The target is a shear modulus of 38 GPa for LiBr (rock salt), within 1 GPa, and the variable to adjust is the pressure. Each run was a calculation with PBEsol in Quantum ESPRESSO 7.5. Because the available runs cover just 0, 5, 10 and 15 GPa, the question can only be answered to the resolution of these settings.

I started at 0 GPa, which gives 19 GPa. The first run used the setting at one end of the available range, and the value it gave was too low. This meant that only the settings on one side of it were left to try, so the next run used 5 GPa, which gave 29 GPa. The last two runs, joined by a straight line, point to about 9.5 GPa. At 10 GPa, the closest setting to that, the value is 38 GPa. As this falls within the tolerance, no further runs were needed.